We look for the strain along [11-20] under uniaxial stress that brings the uniaxial stress of SiC (R-3m) to 5.289 GPa (tolerance 0.600 GPa), calculating with PBE in GPAW 26.7.0. Only the settings -1.6, -0.8, +0.8 and +1.6 % are available for runs.

A first run at -1.6 % yields -7.190 GPa.

The current result is too low, and more stretching needs more tensile stress. The search therefore moves to -0.8 % and obtains -3.523 GPa.

A linear estimate from the last two points puts the target near +1.12 %. We run at +0.8 %, the closest setting, and get 3.396 GPa.

A straight line through the two latest runs hits the target near +1.24 %, so the next run is at +1.6 %. It gives 6.643 GPa.

No setting reaches the target. +0.8 % and +1.6 % are neighbouring settings whose results bracket 5.289 GPa, but neither lies within the tolerance. The closer one is +1.6 %, with 6.643 GPa. A straight line between the two results reaches the target at about +1.27 %.

The runs discussed on this page are summarised in the table below, in the order they were made.

| strain (%) | uniaxial stress (GPa) |
|---|---|
| -1.6 | -7.190 |
| -0.8 | -3.523 |
| 0.8 | 3.396 |
| 1.6 | 6.643 |